Reaching a set minimum direct gap in Ga2AsP (P-4m2) by varying the biaxial strain in the (100) plane

The question is which biaxial strain in the (100) plane gives Ga2AsP (P-4m2) a minimum direct gap of 1.51 eV, to within 0.02 eV. I answered it with mBJ calculations in VASP. Relaxation was done separately, with PBE. Runs are only available at -1, 0, +1 and +2 %.

A first run at -1 % gives 1.92 eV.

The value from the first run, at the edge of the available settings, is too high. That leaves one direction only, and +1 % gives 1.68 eV.

A straight line through the last two runs reaches the target at about +2.4 %. The nearest available setting is +2 %, which gives 1.50 eV.

That meets the target of 1.51 eV within the tolerance, so no further runs are needed.

Every run above is in the table below, in the order it was made.

```
strain (%),minimum direct gap (eV)
-1,1.92
1,1.68
2,1.50
```